**Locating the strain along [100] under uniaxial stress at which MgZnCdO3 (Imm2) attains a given density**

A series of PBE calculations in ABINIT was undertaken to establish the strain along [100] under uniaxial stress at which the density of MgZnCdO3 (Imm2) lies within 0.004 g/cm³ of 5.099 g/cm³. Runs are possible at -3, -1.5, 0, +1.5 and +3 % and at no other settings.

The initial run was made at 0 % and produced 5.075 g/cm³. The value obtained so far is too low. Since stretching a crystal usually lowers its density, the next run was made at -3 %, which gives 5.125 g/cm³. A straight line through the last two runs reaches the target at about -1.4 %. The nearest available setting is -1.5 %, which gave 5.096 g/cm³. The tolerance is met, and the search is accordingly closed.

A summary of every run described above follows, listed in the order in which the runs were completed.

```
strain (%)  density (g/cm³)
0                     5.075
-3                    5.125
-1.5                  5.096
```